The pressure that brings the volume per atom of W5Mo3 (P2) to 15.73 Å³ ± 0.04 Å³ is sought, using r2SCAN in GPAW. Permitted settings for the runs are 0, 4, 8, 12 and 16 GPa. Intermediate values are not available.

A first calculation at 0 GPa yields 15.87 Å³.

Pressure lowers the volume per atom. As the value is too high, 8 GPa is the next setting to try. It gives 15.47 Å³.

A linear estimate from the last two runs puts the target at about 2.8 GPa. The run at 4 GPa, the closest setting, gives 15.66 Å³.

Look at 0 GPa and 4 GPa. No other setting lies between them. The target of 15.73 Å³ falls between their results. But both results miss the tolerance. So the search ends with 4 GPa as the closest, at 15.66 Å³. Drawing a straight line between the two results gives about 2.7 GPa.